## Target density for TaNbN2 (P-6): a search over share of Nb replaced by V

Using PBE in VASP, I look for the share of Nb replaced by V at which TaNbN2 (P-6) reaches a density of 10.452 g/cm³, within 0.030 g/cm³. Runs are available at 0, 33.3, 66.7 and 100 % and at no other settings.

My first run is at 0 %. It gives 10.843 g/cm³. My first run used the setting at one end of the range, and its result came out too high. That leaves only settings on one side, so I ran 33.3 % next, which gives 10.656 g/cm³. Fitting a straight line to the last two runs, I expect the target near 70 %. The run at 66.7 %, the nearest option, gives 10.464 g/cm³. The value is close enough to 10.452 g/cm³, so I end the search after three runs.